The question is which biaxial strain in the (100) plane brings the in-plane stress of TiCu (P4/nmm) to 1.72 GPa within 0.20 GPa. I calculate this with PBEsol in VASP. Only the settings -1, -0.5, +0.5 and +1 % can be calculated here.

My first run is at −1 % and yields −1.78 GPa. Because more stretching needs more tensile stress and the current value is too low, the next setting to try is +0.5 %. It gives 0.84 GPa.

A straight line through the last two runs reaches the target at about +1.00 %. The nearest available setting is +1 %, which gives 1.66 GPa. This result is within the tolerance, which ends the search after three runs.